Using MEAM in LAMMPS, we look through 14 films with (100) faces one by one for a surface energy of 2.446 J/m², within 0.060 J/m². From previous calculations, the mean nearest-neighbour distance of each candidate is as follows.

```
candidate	crystal structure	film	mean nearest-neighbour distance (Å)
Cu6Pt(100)	C2/m	8.6 Å	2.488
Ni2Pd(100)	Immm	5.2 Å	2.473
TiAl3(100)	I4/mmm	7.7 Å	2.823
Al2Pt(100)	I4/mcm	6.1 Å	2.551
Ni3Pt2(100)	C2/m	3.7 Å	2.514
CoCu4(100)	C2/m	3.7 Å	2.487
Fe3Co2Ni(100)	Cmmm	7.6 Å	2.435
Li2Mg(100)	Cmcm	9.8 Å	2.814
MnFe6(100)	C2/m	8.9 Å	2.458
Fe4Ni(100)	C2/m	5.8 Å	2.414
TiAl2Ni(100)	I4/mmm	6.5 Å	2.628
NiCu6(100)	C2/m	8.4 Å	2.480
NiPt(100)	C2/m	17.4 Å	2.580
CoNi2(100)	C2/m	12.0 Å	2.469
```

For films with (100) faces, previous results suggest that the surface energy is usually lower when the mean nearest-neighbour distance is larger. This steers the search.

1. We start with CoNi2(100), which gives 1.700 J/m².
2. The value falls short of the target, which points to a smaller mean nearest-neighbour distance. The next candidate is Fe4Ni(100), with 2.414 Å, giving 2.405 J/m².

The result meets the target of 2.446 J/m², so this is the crystal we wanted.